# Searching crystals of three elements for a target mean nearest-neighbour distance

Which of 9 crystals of three elements reaches a mean nearest-neighbour distance of 2.04 Å, to within 0.01 Å? Candidates are calculated in turn with PBE+U in SIESTA 5.4.2.

The search can draw on the mean atomic mass, which is known for every candidate:

```
candidate,mean atomic mass (u)
SrHfO3 (cubic perovskite),62.82
ZrTiO4 (P2/c),33.85
HfNF (half-Heusler),70.50
ZrTiO4 (I-4m2),33.85
ZnGeO3 (R-3),37.20
Ba3HfO5 (I4/mcm),74.50
TiNiF6 (Fm-3m),27.57
HfSiO4 (F-43m),45.10
Li8HfO6 (R-3),22.00
```

Among crystals of three elements, a higher mean atomic mass mostly goes with a larger mean nearest-neighbour distance, according to earlier results. The search uses this trend to pick the next candidate.

The first candidate is HfSiO4, with a mean nearest-neighbour distance of 1.69 Å. Since the result falls short of the target, the next choice is Ba3HfO5, whose mean atomic mass of 74.50 u is higher. It yields 2.31 Å. A linear estimate from the last two results places the target near a mean atomic mass of 61.70 u. The closest remaining candidate is SrHfO3 (62.82 u), which yields 2.24 Å. The results so far, read with the rule that directed the search, narrow the mean atomic mass of the wanted crystal to the range from 45.10 u to 62.82 u. No candidate not yet computed falls within it, so the search ends here after three runs. The best approach to the target of 2.04 Å was 2.24 Å, obtained for SrHfO3.